This section follows a search through 15 films that contain iron for a net spin moment per atom of 2.1 μB, with a tolerance of 0.1 μB, where each candidate was calculated in turn with PBE in SIESTA 5.4.2. Each structure entered these calculations after a prior relaxation with PBEsol. Previous calculations supply the density of states near the Fermi level for all candidates, listed in the table that follows.

```
candidate,crystal structure,film,DOS within 0.2 eV of the Fermi level (states/eV per atom)
MnFe2Ni3(110),Pmmm,8.1 Å,0.811
Fe2CoO3(001),I4/mmm,6.3 Å,0.843
Fe2Ni(10-11),CdI2 type,5.9 Å,1.073
FeGe2(101),I4/mcm,5.6 Å,0.666
CrFeTe2(10-10),P-3m1,6.9 Å,0.889
FeNi3B4(010),Amm2,5.7 Å,0.491
AlFe(110),CsCl type,10.1 Å,0.970
FeCo2Pt(110),Pmmm,4.2 Å,0.979
Fe3Ni5Pd2B10(010),–,"7 Å, Pd at the surface",0.430
Fe2NiPt(110),Pmmm,8.5 Å,0.827
FeCoB(110),Fmmm,3.6 Å,0.774
FeNi(11-20),R-3m,4.9 Å,1.037
MnFeCo2(010),–,"8 Å, Mn at the surface",0.898
AlFeCo2(010),–,"8 Å, Al at the surface",0.903
ZnFeNi2(110),Pmmm,4.1 Å,0.511
```

The choice of candidates was guided by a trend seen earlier for films that contain iron: where the density of states near the Fermi level is higher, the net spin moment per atom is mostly larger as well.

1. For FeNi3B4(010), the first candidate, the calculated net spin moment per atom is 0.1 μB.
2. The value is too low, which points to a crystal with a higher density of states near the Fermi level, and Fe2Ni(10-11), whose density of states near the Fermi level is 1.073 states/eV per atom, yields 2.1 μB.

That matches 2.1 μB within the tolerance, so this crystal is the one being looked for.